The thickness of a film with (0001) faces at which the electron affinity of Li3Sb (P6_3/mmc) reaches 2.24 eV, within 0.03 eV, is sought by calculations with PBE in Quantum ESPRESSO 7.5. Only the settings 4.2, 8.3, 12.5 and 16.7 Å are available for runs.

A value of 2.02 eV results from the initial run at 8.3 Å. This is too low, and one run does not show which way to go, so a second run is made at 12.5 Å. It gives 2.24 eV. The tolerance is met, and the search is concluded after two runs.